For AlIn2Cu3O6 (P-3m1), find the biaxial strain in the (10-10) plane that gives a minimum direct gap of 1.01 eV, within 0.01 eV. Method PBEsol, program GPAW. Choice of setting is restricted to -1, -0.5, 0, +0.5 and +1 %.

Start at 0 %, giving 0.98 eV. The result is too low. To find the direction, a run at +0.5 % follows: 0.94 eV. The last two points, joined by a straight line, give about −0.38 %. Closest available is −0.5 %, giving 1.02 eV. This lies within tolerance. No further runs are needed.